We seek the share of Sr replaced by Ba at which Sr5CdO6 (Pmmm) has a density of 5.89 g/cm³, to within 0.03 g/cm³, and we use PBE+D3 in SIESTA 5.4.2 to find it. Our calculations admit no settings other than 0, 40, 60, 80 and 100 %.

The search opens with a run at 40 %. It yields 5.80 g/cm³. This value is too low, and one run does not tell us which way to go, so we add a second run at 80 %. It gives 6.11 g/cm³. From a linear estimate through the last two points, the target lies at about 52 %. At 60 %, the closest available setting, the calculation gives 5.88 g/cm³. The value falls within the tolerance, which concludes the search.

All runs from the preceding discussion appear in the table below in the order of their execution.

| share replaced (%) | density (g/cm³) |
|---|---|
| 40 | 5.80 |
| 80 | 6.11 |
| 60 | 5.88 |